### Searching crystals that contain magnesium for a target volume per atom

Which of 12 crystals that contain magnesium has a volume per atom of 24.349 Å³, within 0.500 Å³? We compute the volume per atom one candidate at a time with PBE+D4 in CP2K 2026.2.

Candidates and their mean atomic mass, known beforehand:

```
candidate   structure  mean atomic mass (u)
CaMg2As2        P-3m1                 47.71
MgZn2Se2S       I-4m2                 57.51
MgAuBi         P4/nmm                143.42
MgSiN2           R-3m                 20.10
LiMg2Ag3        P-3m1                 63.19
Mg3Sb2          P-3m1                 63.29
Mg3ZnHg2S6       P3m1                 60.99
RbKMg2F6        Fm-3m                 28.72
Mg4AgAu3        Im-3m                 99.50
MgSiN2            R3m                 20.10
Mg3ZnS4         P-6m2                 33.32
MgHgS2          P-4m2                 72.25
```

Among crystals that contain magnesium, a higher mean atomic mass has mostly gone with a larger volume per atom in earlier results. The choice follows this.

The first candidate is MgSiN2 (R3m), with a volume per atom of 10.963 Å³.

Too low. Next is Mg4AgAu3, with the higher mean atomic mass of 99.50 u, giving 17.699 Å³.

Below the target, hence MgAuBi next, whose mean atomic mass of 143.42 u is higher. Result: 23.893 Å³.

That is within tolerance. This crystal is the one looked for, and the search ends.